## Target mean nearest-neighbour distance for ZrTiN2 (R-3m): search over biaxial strain in the (0001) plane

The question for ZrTiN2 (R-3m) is which biaxial strain in the (0001) plane gives a mean nearest-neighbour distance of 2.188 Å within 0.001 Å. Runs with CHGNet 0.3.0 in the chgnet package settle it. The available runs cover -1, 0, +1 and +2 % and no other settings.

The first run, at +2 %, gives 2.211 Å. Setting +1 % is tried next and gives 2.204 Å. The choice follows from the last result being too high, since stretching a crystal usually moves its atoms apart.

A linear estimate from the last two runs puts the target near -1.3 %. We run at -1 %, the closest available setting, and obtain 2.188 Å. That meets the target of 2.188 Å within the tolerance. The search ends after three runs.